**Search among crystals of four elements for a target mean nearest-neighbour distance**

Calculations with PBEsol in Quantum ESPRESSO 7.5 are made for one candidate at a time, to find which of 10 crystals of four elements has a mean nearest-neighbour distance of 2.15 Å within 0.02 Å.

For every candidate, the mean atomic mass is already available, as listed below.

| candidate | structure | mean atomic mass (u) |
|---|---|---|
| BaTi2PbO6 | Fm-3m | 53.6 |
| Ca2TiGeP4 | I-4 | 40.6 |
| Na2MoSiO6 | R-3 | 26.6 |
| AlGa3Sb2N2 | Cmm2 | 63.5 |
| AlGaIn2As4 | Pm | 78.3 |
| AlInCu2O4 | R-3m | 41.6 |
| ZrTiV2O8 | P1 | 30.7 |
| LaAlCu2O4 | C2/m | 44.6 |
| Y2ScCu3O6 | C2/m | 42.5 |
| TiRu2BiO6 | R3 | 55.5 |

Among crystals of four elements, a larger mean nearest-neighbour distance is mostly seen where the mean atomic mass is higher, according to earlier results. This guides the selection. As the first candidate, AlGaIn2As4 is calculated, and its mean nearest-neighbour distance comes out as 2.50 Å. This is too high, so a crystal with a lower mean atomic mass is taken next: TiRu2BiO6, with 55.5 u. It gives 2.01 Å. A straight line through the last two results places the target at a mean atomic mass of about 62.0 u. Of the remaining candidates, AlGa3Sb2N2 comes nearest (63.5 u) and gives 2.13 Å. The crystal sought is thus found after three runs.